This section looks for the strain along [0001] under uniaxial stress at which GaInP2 (P3m1) has a density of 4.23 g/cm³. A deviation of 0.01 g/cm³ is allowed. The calculations use LAK in VASP. The set of possible settings is 0, +1.2, +2.4 and +3.6 %, and no others can be run.

The first run, at +1.2 %, gives 4.26 g/cm³.

So far the result is too high. Since stretching a crystal usually lowers its density, the next setting should be +3.6 %. The run with +3.6 % gives 4.19 g/cm³.

Following a straight line through the last two points, the target lies near +2.2 %. The next run is therefore at +2.4 %. It gives 4.22 g/cm³.

This result is within the tolerance of the target. The search ends here.